### Crystals of space group Pmm2 with a prescribed minimum direct gap

Which of 13 crystals of space group Pmm2 has a minimum direct gap of 1.22 eV, within 0.05 eV? Candidates are calculated one after another with PBE+D3(BJ) in CP2K.

Below, the volume per atom of each candidate is given as found in earlier calculations.

| candidate | volume per atom (Å³) |
|---|---|
| B4PN3 | 10.402 |
| SrCaPI | 41.441 |
| BaSn2PbO6 | 14.393 |
| CdHgPCl | 28.105 |
| ZnSn5O6 | 18.108 |
| AlInSbAs | 28.777 |
| SrSn2PbO6 | 14.041 |
| AlInAsP | 24.178 |
| AlGaSbAs | 26.003 |
| SrPbAsI | 45.467 |
| Al4SbAs3 | 24.299 |
| CaSn2PbO6 | 13.921 |
| SrZnAsI | 37.631 |

In earlier results for crystals of space group Pmm2, crystals whose volume per atom is larger mostly had a smaller minimum direct gap. The search follows this rule within the family.

1. A first calculation, for BaSn2PbO6, yields 1.29 eV.
2. With the result too high, ZnSn5O6 is chosen for its larger volume per atom of 18.108 Å³. It returns 1.63 eV.
3. The rule of thumb fails for ZnSn5O6, whose result moved away from the target. The search continues with this in mind, as volume per atom is not all that matters. Since the result exceeds the target, CdHgPCl follows, its volume per atom being larger at 28.105 Å³. The result is 1.23 eV.

Here the crystal that was looked for is found, and no further candidates are needed.